The aim was a mean nearest-neighbour distance of 1.954 Å for Ga2CO (P3m1), with a tolerance of 0.002 Å, reached by varying the pressure. All runs were done in VASP at the PBE level. Runs were available for 0, 2.5, 5, 7.5 and 10 GPa, and only for these.

Starting at 0 GPa, the calculation returned 1.990 Å.
The result up to this point was too high, and pressure usually brings the atoms closer together. The search accordingly moved to 5 GPa, where the value was 1.970 Å.
The straight line through the last two points crossed the target at about 9.0 GPa. At 10 GPa, the nearest setting, the result was 1.953 Å.
Since this met the target within the tolerance, the search was complete after three runs.

The table below lists each run described above, in chronological order.

| pressure (GPa) | mean nearest-neighbour distance (Å) |
|---|---|
| 0 | 1.990 |
| 5 | 1.970 |
| 10 | 1.953 |